### Finding the biaxial strain in the (001) plane that gives ZrTiO4 (I-4m2) a target mean nearest-neighbour distance

The task is to find the biaxial strain in the (001) plane that gives ZrTiO4 (I-4m2) a mean nearest-neighbour distance of 1.9800 Å, to within 0.0007 Å. The runs use PBEsol in VASP 6.6.1. Calculations are available only at the following settings: -3, -2, -1 and 0 %.

A first calculation at -2 % yields 1.9701 Å.

So far the result is too low. It is known that stretching a crystal usually moves its atoms apart. The search therefore continues with 0 % and obtains 1.9796 Å.

The search is complete, since the result now meets the target of 1.9800 Å within the tolerance. It used two runs.